## Screening crystals that contain oxygen by minimum direct gap

Target: a minimum direct gap of 2.0 eV, within 0.1 eV. The candidates are 9 crystals that contain oxygen. We run PBE+U calculations in VASP 6.6.1, one crystal after another. The geometries come from an earlier relaxation with LDA.

Known values of mean atomic mass for the candidates:

| candidate | structure | mean atomic mass (u) |
|---|---|---|
| SrCaTi4Pb2O12 | I4/mmm | 46 |
| ZnO | wurtzite | 41 |
| Li8SnO6 | P6_3cm | 18 |
| SrCaTi4Sn2O12 | I4/mmm | 37 |
| Ba2SrCaTi4O12 | I4/mmm | 39 |
| Li8TiO6 | P6_3cm | 13 |
| Sc2TiGeO6 | R3 | 31 |
| Li8SiO6 | P6_3cm | 12 |
| Li8GeO6 | P6_3cm | 15 |

We pick candidates using earlier results for crystals that contain oxygen. In that group, a higher mean atomic mass mostly means a smaller minimum direct gap.

The first candidate is Li8SnO6. Its minimum direct gap comes out as 2.6 eV. This is too high. So we pick a crystal with a higher mean atomic mass: Sc2TiGeO6, at 31 u. It gives 2.0 eV. This is the crystal the search was after. It took two runs to find it.